Objective: identify which of 8 films that contain germanium has a work function of 6.843 eV, within 0.060 eV. The work function is calculated for one candidate at a time with PBE+D3 in CP2K 2026.2.

Table: mean nearest-neighbour distance of each candidate, taken from earlier calculations.

| candidate | crystal structure | film | mean nearest-neighbour distance (Å) |
|---|---|---|---|
| Sr5Si5Ge3Sn2(11-20) | – | 11 Å, Sn at the surface | 2.7345 |
| Si2Ge3C(100) | Imm2 | 5.4 Å | 2.1508 |
| Si2GeSnC2(11-20) | P3m1 | 5.3 Å | 1.9758 |
| Sr5Zn2Si5Ge3(11-20) | – | 11 Å, Zn at the surface | 2.7017 |
| Sr5Si5Ge3Pb2(11-20) | – | 11 Å, Pb at the surface | 2.7302 |
| Ge2SnPb(11-20) | P3m1 | 6.7 Å | 2.7607 |
| GeO2(001) | I4_1/amd | 9.1 Å | 1.9104 |
| Ge5Pb(001) | C2/m | 9.8 Å | 2.5593 |

In earlier results for films that contain germanium, crystals with a larger mean nearest-neighbour distance mostly had a smaller work function, and this is used to direct the search. Run 1, Sr5Si5Ge3Pb2(11-20): 3.223 eV. Below target. Selecting a smaller mean nearest-neighbour distance: Si2GeSnC2(11-20), mean nearest-neighbour distance 1.9758 Å, result 4.351 eV. Since the value falls short of the target, the search moves to a smaller mean nearest-neighbour distance. GeO2(001), at 1.9104 Å, gives 6.872 eV. The search is complete: the crystal sought has been identified after three runs.